# Looking through crystals of space group Imm2 to match a required mean nearest-neighbour distance

The task was to find which of 12 crystals of space group Imm2 had a mean nearest-neighbour distance of 2.4698 Å, within 0.0200 Å. The mean nearest-neighbour distance was calculated with MACE-MPA-0 in MACE 0.3.16 for one candidate at a time. For all candidates, the mean atomic mass was already available, as shown in the table.

| candidate | mean atomic mass (u) |
|---|---|
| ZrHf2C2N | 81 |
| Hf2TaC | 137 |
| Si2Sn | 58 |
| SiGeSn | 73 |
| Ga3Sb2As | 88 |
| ZrHfTiSiO8 | 39 |
| La2Tl2Sb2O | 135 |
| HfNb3O8 | 49 |
| AlB4AsP4 | 27 |
| TiAl2Ni2W | 67 |
| MgZn2O3 | 34 |
| ZrHf2TiO8 | 52 |

The choice was guided by earlier results for crystals of space group Imm2, in which a higher mean atomic mass was mostly found together with a larger mean nearest-neighbour distance. The search began with La2Tl2Sb2O. Its mean nearest-neighbour distance came out as 2.7300 Å. Because the result was too high, the search turned to a lower mean atomic mass. Ga3Sb2As, with a mean atomic mass of 88 u, gave 2.5633 Å. A straight line through the last two results put the target at a mean atomic mass of about 62 u. Of the remaining candidates, Si2Sn came closest, with 58 u, and it gave 2.4622 Å. Since this was close enough to 2.4698 Å, this crystal was the one looked for and the search ended after three runs.